I searched 10 crystals of three elements for a longitudinal speed of sound of 6.4 km/s, with a tolerance of 0.1 km/s, calculating one candidate at a time with PET-OMat-S in UPET 0.3.1.

Here are the candidates with their known mean atomic mass:

| candidate | mean atomic mass (u) |
|---|---|
| CoRuSi2 (P4mm) | 54 |
| TaCr4C5 (R-3m) | 45 |
| Al2NiCu (R3m) | 44 |
| Hf3Fe8W (P3m1) | 97 |
| Be4HgTe5 (I-4) | 87 |
| MnPtO3 (R3c) | 60 |
| Ti3TaMn4 (C2/m) | 68 |
| TaSiC2 (P6_3mc) | 58 |
| Ta3NiC4 (Immm) | 81 |
| In4AgAu (P4/mmm) | 127 |

Earlier results for crystals of three elements suggest that the longitudinal speed of sound is mostly lower when the mean atomic mass is higher. That guided my choice.

I began with Hf3Fe8W. Its longitudinal speed of sound comes out at 4.2 km/s. That is too low. The next candidate has a lower mean atomic mass. It is CoRuSi2, at 54 u, and it gives 6.4 km/s. So this is the crystal I was looking for.